**Which of the crystals that contain chlorine meets a target minimum direct gap**

The task is to find which of 12 crystals that contain chlorine has a minimum direct gap of 6.6 eV, to within 0.2 eV. Calculations with r2SCAN+D3(BJ) in VASP give the minimum direct gap of one candidate at a time.

The following table reports the formation energy of each candidate as known from earlier calculations.

\begin{tabular}{lrr}
\hline
candidate & structure & formation energy (eV/atom) \\
\hline
Rb2CaH2Cl2 & P4/mmm & -1.49 \\
MgZnCl4 & P-4m2 & -1.73 \\
LiAgCl2 & R-3m & -1.37 \\
H7C14N2Cl & P-1 & 0.02 \\
Ti4BrN4Cl3 & Fmm2 & -1.84 \\
HgCl & I4/mmm & -0.71 \\
Mg2PCl & R3m & -1.01 \\
MgCl2 & R-3m & -2.21 \\
GaTeCl & Pnnm & -0.87 \\
Cs2CaH2Cl2 & P4/mmm & -1.50 \\
HgCl2 & fluorite & -0.57 \\
Na2CaH2Cl2 & P4/mmm & -1.30 \\
\hline
\end{tabular}

Earlier results for crystals that contain chlorine show that those with a higher formation energy mostly have a smaller minimum direct gap, and this guides the choice of the next candidate.

First in line is GaTeCl, with a calculated minimum direct gap of 2.7 eV.

That is too low, so the next candidate has a lower formation energy: MgCl2, at -2.21 eV/atom. It gives 6.5 eV.

This meets the target of 6.6 eV, so this crystal is the one sought.